**Screening crystals that contain tin for a given mean nearest-neighbour distance**

The aim is to find which of 14 crystals that contain tin has a mean nearest-neighbour distance of 2.12 Å, within 0.04 Å. The mean nearest-neighbour distance is calculated with r2SCAN in VASP 6.6.1, one candidate at a time.

Each candidate's mean atomic mass is known beforehand and appears in the following table.

<table>
<tr><th>candidate</th><th>structure</th><th>mean atomic mass (u)</th></tr>
<tr><td>CoNiSiSn</td><td>P4mm</td><td>66</td></tr>
<tr><td>Ge3Sn2Te4Se</td><td>R3m</td><td>104</td></tr>
<tr><td>BaSrHfSnO6</td><td>P4/mmm</td><td>62</td></tr>
<tr><td>MgIn2SnAs4</td><td>I-4</td><td>84</td></tr>
<tr><td>SnPb2SeS2</td><td>Imm2</td><td>113</td></tr>
<tr><td>Si12Ge3Sn</td><td>R3m</td><td>42</td></tr>
<tr><td>ZnSn4Se5</td><td>I4/mmm</td><td>94</td></tr>
<tr><td>Si3Ge2Sn3PbC3</td><td>Cm</td><td>69</td></tr>
<tr><td>Nb3Ru3Si2GeSn</td><td>Pm</td><td>83</td></tr>
<tr><td>SnPb3Te4</td><td>Pm-3m</td><td>156</td></tr>
<tr><td>ZrHfSiSnO8</td><td>I-4m2</td><td>45</td></tr>
<tr><td>Zr2TiSnO8</td><td>C222</td><td>40</td></tr>
<tr><td>LuRu2Sn</td><td>Heusler</td><td>124</td></tr>
<tr><td>TiSn3TeSe3S4</td><td>Cm</td><td>75</td></tr>
</table>

Among crystals that contain tin, a higher mean atomic mass has mostly gone with a larger mean nearest-neighbour distance in earlier results, and the search makes use of this.

The calculation for Zr2TiSnO8, the first candidate, gives 2.01 Å. The result lies below the target, so the search turns to ZrHfSiSnO8, whose mean atomic mass of 45 u is higher. Its calculated value is 1.84 Å. With ZrHfSiSnO8, the result moves away from the target rather than toward it. The mean atomic mass is evidently not all that counts, and further candidates are needed. Since the result is below the target, a crystal with a higher mean atomic mass is chosen next. This is Si3Ge2Sn3PbC3, whose mean atomic mass is 69 u, and its result is 2.14 Å. This crystal meets the target of 2.12 Å within the tolerance, and the search ends after three runs.